Matching a target Debye temperature within a set of crystals of space group P3m1

Using PET-OMat-S in UPET 0.3.1, we went through 14 crystals of space group P3m1 one candidate at a time, looking for one with a Debye temperature of 288 K, within 10 K. For guidance we list the known mean atomic mass of each candidate:

```
candidate    mean atomic mass (u)
Al3NiCu                     40.64
AlCoPt                      93.67
Hf2NbMoN4                   75.23
In3CoCu                     93.39
Ta3Nb5N8                    69.96
NiAgAu4Sn6                 138.89
LaZnAuSb2                  128.96
Al3NiPt                     66.94
Co3NiCu8Ag4                 73.46
TiTaMo                     108.26
Y2MgAu2Sn                  119.13
ZnCuS2                      48.26
Al2InAsP2                   50.94
Mg6TeSe4S                   51.78
```

In earlier results for crystals of space group P3m1, candidates with a higher mean atomic mass mostly had a lower Debye temperature, so we let the mean atomic mass steer the search. The first candidate is Al2InAsP2, with a Debye temperature of 374 K. This is too high, so we turn to a crystal with a higher mean atomic mass: Al3NiPt, whose mean atomic mass is 66.94 u. It gives 431 K. Against expectation, the value for Al3NiPt moved away from the target, so the mean atomic mass is only part of the picture. We continue nonetheless. To bring the result down, we pick a crystal with a higher mean atomic mass, namely AlCoPt (93.67 u), and obtain 345 K. A straight line through the last two results puts the target at a mean atomic mass of about 111.39 u. Of the candidates left, TiTaMo comes nearest, with 108.26 u, and it gives 282 K. This meets the target of 288 K within the tolerance, so the search ends with this crystal.